# On the choice of biaxial strain in its plane for a specified ionisation energy in MoO3 (single layer)

The question is at which biaxial strain in its plane the ionisation energy of MoO3 (single layer) reaches 8.45 eV, within 0.01 eV. It is answered by calculations with PBE in VASP 6.6.1. At settings other than -1.6, -0.8, 0, +0.8 and +1.6 %, no runs could be done.

At 0 %, the first calculation yields 8.50 eV. As the value is too high and its dependence on the setting is not yet known, a second calculation is performed at −1.6 %. It yields 8.39 eV. By a linear estimate based on the last two runs, the target lies at about −0.73 %. The next run is therefore at −0.8 %, with the result 8.45 eV. This result is close enough to the target of 8.45 eV, so the search stops here, after three runs in total.